I sought the share of Te replaced by Se at which the lattice parameter a of BiSbTe3 (single layer) comes to 4.2443 Å with a tolerance of 0.0100 Å, running PBE calculations in VASP 6.6.1 at several settings. Calculations are available only at the following settings: 0, 16.7, 50, 83.3 and 100 %.

At 100 %, the starting point, the result is 4.1204 Å. I began at one end of the range of settings, and the result there was too low. All remaining candidates lie on the opposite side, so the second run uses 50 %. It gives 4.2428 Å. This lies within the tolerance of the target, so I end the search here, after two runs.